So here's the problem: for NbRu (P4/mmm), what pressure gives a lattice parameter a of 2.96 Å, to within 0.01 Å? We'll work it out with PBEsol calculations in GPAW. Runs exist for 0, 5, 10, 15 and 20 GPa. Those are the only settings we can pick from.

We start at 0 GPa and get 3.03 Å. The current value is too high. It is known that pressure usually shortens the lattice parameters. Following that, the next setting is 10 GPa, with a result of 2.99 Å.

We moved in the right direction but fell short, so the next run is further on, at 15 GPa, giving 2.98 Å. Using a straight line through the two latest runs, we'd expect the target at about 25.0 GPa. We run the nearest setting, 20 GPa, and get 2.96 Å. So the result falls within the tolerance, and the search is finished after four runs.